I looked for the share of Si replaced by Ge at which the formation energy of SiO2 (P4_12_12) hits −2.3821 eV/atom (tolerance 0.0600 eV/atom), using MACE-MPA-0 in MACE 0.3.16. Runs are only available at 0, 25, 50, 75 and 100 %.

I started at 25 % and got −2.6804 eV/atom. That falls short, and the direction isn't clear from one run. At 75 % I get −2.0850 eV/atom.

Drawing a straight line through the last two results gives about 50 %. At 50 %, the closest setting, the result is −2.3754 eV/atom. That is within the tolerance, so the search stops here.